The aim was to find, among 9 crystals of space group P6_3mc that contain carbon, a crystal whose volume per atom is 11.8 Å³ to within 0.2 Å³. Each candidate was calculated separately using PET-MAD-S 1.6 in UPET.

The mean atomic mass is already known for all candidates:

<table>
<tr><th>candidate</th><th>mean atomic mass (u)</th></tr>
<tr><td>ZrC</td><td>51.6</td></tr>
<tr><td>TiNbAlC</td><td>44.9</td></tr>
<tr><td>HfSiC2</td><td>57.6</td></tr>
<tr><td>TiSiC2</td><td>25.0</td></tr>
<tr><td>SnC</td><td>65.4</td></tr>
<tr><td>TiGeC2</td><td>36.1</td></tr>
<tr><td>HfSi2C3</td><td>45.1</td></tr>
<tr><td>NbSiC2</td><td>36.3</td></tr>
<tr><td>GeC</td><td>42.3</td></tr>
</table>

Earlier results for crystals of space group P6_3mc that contain carbon show that those with a higher mean atomic mass mostly also have a larger volume per atom, and this is used to guide the choice of candidates.

The first candidate is HfSiC2, with a calculated volume per atom of 13.1 Å³. The value is too high. Moving to a lower mean atomic mass, the next candidate was ZrC, with 51.6 u, and it gave 16.4 Å³. The result for ZrC moved away from the target, against the rule of thumb, so the mean atomic mass is evidently not all that counts. Since the result is above the target, I chose a crystal with a lower mean atomic mass, namely TiSiC2 (25.0 u), which gave 11.7 Å³. With this result, the crystal sought has been found, after three runs.